The question was at which biaxial strain in its plane the maximum atomic spin moment of NiO (single layer) reaches 0.863 μB, within 0.004 μB. We answered it with PBEsol calculations in VASP. Only the settings -1.5, -0.75, 0, +0.75 and +1.5 % were available for the runs.

A first run was made at -1.5 % and gave 0.799 μB. After the first run at the end of the range gave too low a value, the only settings left were on one side of it. We ran -0.75 % next. The result was 0.830 μB.

From a linear estimate through the last two runs, the target lay at about +0.05 %. We ran the nearest available setting, 0 %, and got 0.846 μB. The last two runs, joined by a straight line, pointed to about +0.80 %. The next run was at +0.75 %, the nearest available setting, and gave 0.863 μB. This was close enough to 0.863 μB, which ended the search after four runs.

The following table lists the runs in the order in which they were done.

```
strain (%)  max. spin moment of an atom (μB)
-1.5                                   0.799
-0.75                                  0.830
0                                      0.846
0.75                                   0.863
```